Screening crystals of space group C2 for a target band gap

Task: find which of 13 crystals of space group C2 has a band gap of 4.6 eV, within 0.2 eV. The band gap is calculated for one candidate at a time, with PBE0@PBE in GPAW 26.7.0. The input structures had already been relaxed using PBEsol.

For every candidate, the mean atomic mass is known in advance. It is given below.

```
candidate   mean atomic mass (u)
Ge2CO6                     28.14
Al4N3F3                    20.69
CdHg2Te3                  149.40
SiSn3O8                    42.68
Sn2CO6                     38.38
GePb2O6                    64.78
Si2CO6                     18.24
AuBiP2O7                   52.72
K2Hg3Pb2S8                 90.06
Na4SiCS6                   27.03
Ge2SnO6                    40.00
Al2In5N7                   51.87
SnO2                       50.24
```

Earlier results on crystals of space group C2 are used here. In that group, the band gap is mostly smaller where the mean atomic mass is higher.

First candidate: Ge2SnO6. Its band gap is 5.1 eV. Too high, so we look for a higher mean atomic mass. SnO2 has 50.24 u. It gives 4.7 eV. This is the crystal in question, and the search is done.